Among 10 point defects in crystals that contain mercury, we look for a crystal whose change in volume per atom equals 3.588 % within 0.200 %. Each candidate is calculated in turn with PBEsol in GPAW 26.7.0.

For each candidate, the distance to the site's neighbours is known from earlier calculations and appears in the table below.

```
candidate    crystal structure                                            defect  mean distance to neighbours (Å)
ZnCd2HgSe3S                 Pm                        Sb-doped, cell of 32 atoms                            2.682
Cu2HgSiSe4                 I-4                         B-doped, cell of 32 atoms                            2.096
MgHgTeSe                   R3m                                            25% In                            2.793
Cu2HgSiTe4               I-42m                         B-doped, cell of 32 atoms                            2.299
Cd3HgSe2S2                P3m1                        Ga-doped, cell of 32 atoms                            2.489
Cu2HgGeS4                I-42m                        In-doped, cell of 32 atoms                            2.522
Zn3HgTe2S2                P3m1                                          12.5% Cl                            2.797
K4HgP2                    R-3m  25% Ba, +0.8% biaxial strain in the (0001) plane                            3.632
Cd3HgTe4                   R3m                        Bi-doped, cell of 32 atoms                            2.820
Ca2CdHgS4                 P3m1                                             25% P                            2.685
```

We rely on earlier results for point defects in crystals that contain mercury, in which a larger distance to the site's neighbours mostly accompanies a larger change in volume per atom, to select among the candidates.

The search begins with Ca2CdHgS4 with 25% P, which yields 0.909 %. This is too low, so we turn to a crystal with a larger distance to the site's neighbours: K4HgP2 with 25% Ba, with 3.632 Å, gives 3.514 %. The result identifies this crystal as the one sought.